Which of 12 crystals that contain tantalum has a density of states near the Fermi level of 0.41 states/eV per atom, within 0.02 states/eV per atom? The density of states near the Fermi level is calculated with PBEsol in VASP for one candidate at a time.

For each candidate, the mean nearest-neighbour distance is known from earlier calculations and is given below.

```
candidate   structure  mean nearest-neighbour distance (Å)
TaGe3          I4/mmm                                 2.72
Ta3GeN           Cmcm                                 2.25
Ta4Ge2SnC3       P3m1                                 2.17
Ta3W4            I4mm                                 2.69
Ta4N5            I4/m                                 2.10
ZrTaSi2Ge2         C2                                 2.63
TiTaNb2       Heusler                                 2.82
TaWMoN3            R3                                 2.18
TaV3N4           Pmm2                                 2.07
TaSnPb2O6      P4/mmm                                 2.18
Sc2Ta2Al3      P6/mmm                                 2.70
TiTa2SiC2        I4mm                                 2.22
```

Within crystals that contain tantalum, earlier results link a larger mean nearest-neighbour distance to a higher density of states near the Fermi level in most cases. The candidates are chosen accordingly.

1. The search starts with Ta4N5, whose density of states near the Fermi level comes out as 0.17 states/eV per atom.
2. This result is too low, so the next candidate has a larger mean nearest-neighbour distance: Ta3GeN, with 2.25 Å. It gives 0.44 states/eV per atom.
3. A straight line through the last two results places the target at a mean nearest-neighbour distance of about 2.23 Å. Of the remaining candidates, TiTa2SiC2 comes closest with 2.22 Å, and it gives 0.26 states/eV per atom.

The search ends without a match. According to the results obtained and the rule guiding the search, the wanted crystal should have a mean nearest-neighbour distance between 2.22 Å and 2.25 Å, yet no candidate still untried falls in this range. The nearest value, 0.44 states/eV per atom, belongs to Ta3GeN.